Our goal was a lattice parameter a of 4.09 Å, within 0.01 Å, for ScGe3BiTe6 (R3m). The question was which pressure gave this, and we found out by calculation with rev-vdW-DF2 in VASP 6.6.1. We could only run calculations at 0, 2, 4 and 6 GPa, so we limited the search to these settings.

The first run, at 0 GPa, gave 4.19 Å. At this point the value was too high. We knew that pressure usually shortens the lattice parameters, so we chose 2 GPa as the next setting, on the side that this pointed to. It gave 4.14 Å. The last two runs defined a straight line, which met the target at about 4.0 GPa. We chose 4 GPa as the nearest setting, and it gave 4.09 Å. That was close enough, and the search ended here.